**Tuning the lattice parameter a of Si5Ge3 (P-43m) by pressure**

This search concerns Si5Ge3 (P-43m): which pressure gives a lattice parameter a of 5.475 Å, within 0.002 Å? Each run is a PBE+D2 calculation in Quantum ESPRESSO. Only the settings 0, 0.5, 1, 1.5 and 2 GPa are available, so the search is limited to these values.

Run one is at 0 GPa. It gives 5.485 Å. So far the result is too high. We know that pressure usually shortens the lattice parameters, so the next run uses 1 GPa. It gives 5.466 Å. A straight line through the last two runs reaches the target at about 0.53 GPa. The nearest available setting is 0.5 GPa, which gives 5.475 Å. This meets the target of 5.475 Å within the tolerance. The search is complete.